The question is at which biaxial strain in the (010) plane the effective hole mass of Al2In2SeS3 (Pm) comes to 0.543 mₑ to within 0.004 mₑ. It is answered by calculations with LDA in GPAW with local orbitals. The structures used here come from an earlier relaxation carried out with PBEsol. The protocol allows calculations at -1.5, -0.75, 0, +0.75 and +1.5 % and at no intermediate or further settings.

An initial run at 0 % returns 0.520 mₑ.

The value falls short of the target, and one run does not show which way to go, so −0.75 % is tried next. It gives 0.500 mₑ.

On a linear estimate the target lies at about +0.86 %. Of the settings available, +0.75 % is nearest. It gives 0.543 mₑ.

The result agrees with the target of 0.543 mₑ to within the tolerance, so the search is complete after three runs.